Here we're looking for the biaxial strain in the (0001) plane that gives CuPtSn2 (P-3m1) a strain normal to the plane of -1.2 %, within 0.1 %. The calculations are done with PET-OMAD-S in UPET. Keep in mind that the choices are -1.6, -0.8, +0.8 and +1.6 %. We can't do a run at any other setting.

Our first run is at +0.8 %, and it comes out at -0.6 %. We know that a crystal that is stretched in a plane usually gets thinner across it. With the current value too high, the sensible next step is +1.6 %, and that gives -1.2 %. This is close enough to -1.2 %, within the tolerance, so the search is done after two runs.